Among 12 crystals of space group P4/mmm, a crystal is sought whose Drude plasma energy is 4.910 eV, to within 0.100 eV. For this purpose the Drude plasma energy is calculated candidate by candidate with r2SCAN using the unnamed code. For each candidate, the Fermi velocity has already been calculated. The values are given below.

```
candidate  mean Fermi velocity (×10⁵ m/s)
NbRhIr2                             6.413
NbW3                                8.070
ZrTaGe2                             4.896
Ti2NiMo                             3.153
TaAl2Cu                             6.850
Hf2AlCu                             3.912
AlCu3                              10.439
TaAl3                               6.469
TiNb2Al                             2.723
Ti2CuMo                             3.378
NbVMo2                              6.817
TiTaCN                              8.215
```

Earlier results for crystals of space group P4/mmm show that those with a higher Fermi velocity mostly have a higher Drude plasma energy. This is used to guide the choice of candidates.

1. A value of 7.000 eV results for NbW3, the first candidate.
2. This result is too high, so a crystal with a lower Fermi velocity is taken next: ZrTaGe2, with a Fermi velocity of 4.896 ×10⁵ m/s. It gives 4.425 eV.
3. A straight line through the last two points meets the target at a Fermi velocity of about 5.494 ×10⁵ m/s. The candidate nearest to this among those left is NbRhIr2 (6.413 ×10⁵ m/s), which gives 5.644 eV.

It is expected, on the evidence of the completed runs and of the search rule, that the wanted crystal has a Fermi velocity between 4.896 ×10⁵ m/s and 6.413 ×10⁵ m/s. No untried candidate is found in this interval, so the search ends here. Of the crystals computed, ZrTaGe2 came closest, with 4.425 eV.